Which of 13 crystals of four elements has a band gap of 1.72 eV, to within 0.10 eV? The band gap is obtained candidate by candidate from WC calculations in SIESTA.

Earlier calculations give the mean nearest-neighbour distance of each candidate, as listed in the following table.

| candidate | mean nearest-neighbour distance (Å) |
|---|---|
| Ga2InSbAs2 (P3m1) | 2.56 |
| AlGa2As2N (P3m1) | 2.21 |
| HfTiPb2O6 (P4/mmm) | 2.14 |
| Mg2ZnSnO4 (Cmmm) | 2.19 |
| Li2AuAsS4 (P-42m) | 2.32 |
| ZrHf2GeO8 (Pmm2) | 2.01 |
| ZrSiGeC (R3m) | 2.10 |
| La2ScAlO6 (C2/m) | 2.03 |
| ZrSiN2O (Cc) | 1.74 |
| In2Co2NiAu (P3m1) | 2.63 |
| Li4ZnIn2Co (R3m) | 2.65 |
| InNi2CuSb (P3m1) | 2.53 |
| Ba2ZnWO6 (Fm-3m) | 2.14 |

For crystals of four elements, previous results show a smaller band gap in most cases where the mean nearest-neighbour distance is larger. This relation directs the search.

1. The search begins with Li2AuAsS4, whose band gap comes out as 0.17 eV.
2. The value lies below the target. The search therefore moves to La2ScAlO6, with a smaller mean nearest-neighbour distance of 2.03 Å, and obtains 3.90 eV.
3. By a linear estimate, the target corresponds to a mean nearest-neighbour distance of about 2.20 Å. AlGa2As2N, whose mean nearest-neighbour distance of 2.21 Å is nearest among the remaining candidates, yields 0.00 eV.
4. Since the result is too low, HfTiPb2O6 is chosen next for its smaller mean nearest-neighbour distance (2.14 Å). Its calculation yields 1.65 eV.

This crystal is therefore the one sought, and the search ends.